We seek the thickness of a hydrogen-capped film with (110) faces at which C (diamond) has a minimum direct gap of 8.58 eV, to within 0.07 eV, and determine it with SCC-DFTB+LJ calculations in DFTB+. We are restricted to the settings 3.8, 6.3, 8.8 and 11.4 Å, since these are the only ones for which calculations can be run.

Starting at 11.4 Å, we find 7.16 eV. Because the opening run used a setting at the end of the range and fell short, every remaining candidate lies on a single side of it. We take 6.3 Å next and obtain 7.66 eV. The direction was right but the distance too small. The next run, at 3.8 Å, gives 8.56 eV. That is within the tolerance, and the search stops here.